You wanted to know what share of P replaced by N brings the lattice parameter c of AlGa4P5 (Imm2) to 5.1755 Å, give or take 0.0500 Å. I ran PBEsol calculations in VASP 6.6.1 to find out. The set-up only allows runs at 0, 20, 60, 80 and 100 %, so I can't check any intermediate values.

I started at 100 %, which gave 4.4689 Å.
The opening run took the setting at one limit of the range and fell short. Every remaining candidate therefore lay on one side, and 80 % came next, giving 4.6364 Å.
Drawing a straight line through the last two results gives about 16 % for the target. The closest setting I could use was 20 %, and there the result was 5.2078 Å.
That falls within the tolerance, so no further runs were needed.

For reference, here are all the runs described above, in the order I did them.

| share replaced (%) | c (Å) |
|---|---|
| 100 | 4.4689 |
| 80 | 4.6364 |
| 20 | 5.2078 |